### Tuning the uniaxial stress of Ir3Ru4 (P3m1) by strain along [11-20] under uniaxial stress

The uniaxial stress of Ir3Ru4 (P3m1) is to be brought to 2.45 GPa, within 0.30 GPa, by choosing the strain along [11-20] under uniaxial stress. The calculations use the chgnet package with CHGNet 0.3.0. Calculations can be done at -1.5, -0.75, +0.75 and +1.5 % and at no other setting.

The first value, obtained at −0.75 %, is −1.51 GPa. It is known that more stretching needs more tensile stress. With the current value too low, the search continues at +1.5 %, which yields 2.62 GPa. The result lies close enough to 2.45 GPa, so the search stops after two runs. By interpolation between the runs, exactly 2.45 GPa corresponds to about +1.407 %.